At which pressure does the mean nearest-neighbour distance of Pb6SeS5 (C2/m) come to 2.8440 Å, within 0.0050 Å? We find out with PBEsol in VASP 6.6.1. The runs exist for 0, 2, 4 and 8 GPa, and for no other settings.

The search starts at 0 GPa, with a result of 2.9465 Å.

Our current result is too high. Because pressure usually brings the atoms closer together, we choose 2 GPa next. That run gives 2.9159 Å.

We draw a straight line through the last two results. It hits the target near 6.7 GPa. We run at 8 GPa, the closest setting, and get 2.8436 Å.

This is close enough. We end the search here.